For Ba2TiSnO6 (Fm-3m), the biaxial strain in the (001) plane giving an in-plane stress of 4.206 GPa, within 0.800 GPa, was sought. The runs used PBEsol in VASP 6.6.1. Runs were available for -2.4, -1.2, +1.2 and +2.4 %, and only for these.

The first run, at −1.2 %, gave −4.218 GPa.

The value so far was too low. Because more stretching needs more tensile stress, the next run used +1.2 %, which gave 3.700 GPa.

The search ended here, since the result was within the tolerance.